We want the pressure at which Ca2ZnN2 (I4/mmm) has a volume per atom of 14.66 Å³, within 0.10 Å³. To find it, runs are made with PET-OMAD-S in UPET. Only the settings 0, 4, 8 and 16 GPa are available for calculation.

The search starts at 0 GPa. The result there is 15.62 Å³.

As things stand the result is too high. We know that pressure lowers the volume per atom, and this points towards 8 GPa. That setting gives 14.40 Å³.

The target lies between the results at 0 GPa and at 8 GPa, so the next run is at 4 GPa, between the two. It gives 14.94 Å³.

No available setting meets the tolerance. The neighbouring settings 4 GPa and 8 GPa give results on either side of 14.66 Å³, and the closest is 8 GPa, at 14.40 Å³. Interpolating linearly between them, the target would be reached at roughly 6.1 GPa.

For reference, the runs are gathered below in the sequence in which they were performed.

| pressure (GPa) | volume per atom (Å³) |
|---|---|
| 0 | 15.62 |
| 8 | 14.40 |
| 4 | 14.94 |